Crystals of space group P4mm: which one has the wanted density

This search covers 12 crystals of space group P4mm. The goal is a density of 8.2 g/cm³, within 0.2 g/cm³. Each candidate is calculated in turn with PET-OMat-S in UPET. The mean atomic mass is already known for each candidate. It is listed below.

```
candidate   mean atomic mass (u)
KNbO3                         36
MnAlInCu                      65
Na4Mn4As3P                    47
AlGaCoPd                      66
NaLiCu2Se2                    52
TaFeNiPt                     123
ScAlInN3                      38
MnCoNi3Pd3                    76
HfTiPb2O6                     74
Nb2CuRu                       88
ZrHfN2                        74
Al3NiCuPt                     66
```

Among crystals of space group P4mm, a higher mean atomic mass usually goes with a higher density. The search uses this to pick the next candidate.

The search starts with MnAlInCu. The result is 7.1 g/cm³.

The result is below the target. The next candidate should have a higher mean atomic mass. That is HfTiPb2O6, at 74 u, which gives 8.8 g/cm³.

The value exceeds the target. The search moves to a lower mean atomic mass. AlGaCoPd has 66 u and gives 8.2 g/cm³.

The result is within the tolerance of the target. This crystal is the answer, found after three runs.